## Finding the biaxial strain in the (110) plane at which Cu3N (ReO3 type) reaches a chosen in-plane stress

The task is to find the biaxial strain in the (110) plane at which Cu3N (ReO3 type) has an in-plane stress of 1.5 GPa, allowing a deviation of 0.3 GPa. To do so, we perform calculations with LDA in VASP 6.6.1. The available settings are limited to -1.6, -0.8, +0.8 and +1.6 %, and the answer must be sought among these.

A first calculation is made at +1.6 %. The result is 3.0 GPa. Our result is too high, and we use what is known to decide the next step. As more stretching needs more tensile stress, the appropriate setting is −0.8 %. With it we obtain −1.6 GPa. A linear estimate from the last two runs places the target near +0.82 %. The closest setting we can use is +0.8 %, and there the result is 1.6 GPa. This is within the tolerance of the target, so the search ends here after three runs.